The question is which of 10 crystals of space group R3m reaches a longitudinal speed of sound of 4.025 km/s, within 0.100 km/s. We answer it by calculating one candidate after the other with PBE in VASP 6.6.1.

Earlier calculations give the following values of mean nearest-neighbour distance for the candidates.

| candidate | mean nearest-neighbour distance (Å) |
|---|---|
| MgCd4Se5 | 2.657 |
| Si6GeSn | 2.422 |
| VCu3Se3S | 2.300 |
| VCu3SeS3 | 2.265 |
| NaScPBr | 2.749 |
| NaSbSeS | 2.855 |
| Al2AsP | 2.410 |
| BaCeO2F2 | 2.356 |
| CsKICl | 3.447 |
| TiVC | 2.049 |

For crystals of space group R3m, earlier results suggest that mean nearest-neighbour distance and longitudinal speed of sound mostly move in opposite directions. A candidate with a larger mean nearest-neighbour distance is therefore likely to have a lower longitudinal speed of sound, and we choose accordingly.

The search opens with TiVC. Its longitudinal speed of sound is 6.714 km/s.

The value lies above the target. Moving to a larger mean nearest-neighbour distance, we calculate NaScPBr, whose mean nearest-neighbour distance is 2.749 Å, and get 4.429 km/s.

A linear estimate from the last two results points to a mean nearest-neighbour distance of about 2.873 Å. Of those left, NaSbSeS is nearest at 2.855 Å. It gives 4.051 km/s.

That is close enough to the target of 4.025 km/s, so this crystal is our answer.